## A target shear modulus among crystals of space group Fmm2

Which of 13 crystals of space group Fmm2 has a shear modulus of 150.02 GPa, within 6.00 GPa? The shear modulus is calculated for one candidate at a time with MACE-MPA-0 in MACE. Earlier calculations give the volume per atom of each candidate, as listed below.

```
candidate	volume per atom (Å³)
Ta5V3N8	10.189
Ti2AlNiCu12	12.580
TiTaNbAl9	15.409
Hf3Nb5N8	11.059
Ta2V2CN3	10.057
MnFe2CoB2	8.790
AlGaIn2Sb2As2	29.633
TiWMoSi6	13.482
Ti2W2C3N	10.308
Na4Mg2Se3S	28.111
Si2Ge3Pb2C	22.714
TaNbWSi6	14.111
Al3InAg2	19.198
```

Among crystals of space group Fmm2, a larger volume per atom mostly goes with a lower shear modulus, as earlier results show. We use this to choose among the candidates.

1. Starting with Ta5V3N8, we obtain 131.29 GPa.
2. Too low. Following the rule of thumb, we pick MnFe2CoB2, with a smaller volume per atom of 8.790 Å³. The result is 147.03 GPa.

The result lies within the tolerance around the target, which makes this crystal the answer to the search.